To find which of 10 films with (100) faces reaches an ionisation energy of 4.9 eV within 0.1 eV, the candidates are calculated one by one with LDA in Quantum ESPRESSO.

Listed in the following table is the band gap of each candidate, as obtained in earlier calculations.

```
candidate,crystal structure,film,band gap (eV)
Sr2MgWO6(100),I4/m,5.5 Å,2.739
YSc5N6(100),C2/m,9.6 Å,0.231
In3As2P(100),C2,12.6 Å,0.653
SnPb4Se5(100),I4/mmm,8.5 Å,0.667
SiSn(100),Pmma,"8.3 Å, H-capped",1.036
Sc3Ga2N5(100),C2/m,10.4 Å,0.844
Mg2ZnO3(100),P2_1/m,5.1 Å,1.023
In3AsP2(100),Imm2,4.2 Å,1.547
RbGaBrF3(100),–,"7 Å, Br at the surface",4.044
ZrO2(100),P4_2/nmc,5.3 Å,2.468
```

As earlier results for films with (100) faces show, those with a larger band gap tend to have a higher ionisation energy, which serves as a guide in choosing candidates.

With Sr2MgWO6(100) as the first candidate, the result is 5.2 eV. Next comes ZrO2(100), chosen for its smaller band gap of 2.468 eV because the last result was too high, and it yields 4.9 eV. This crystal is therefore the one that was sought.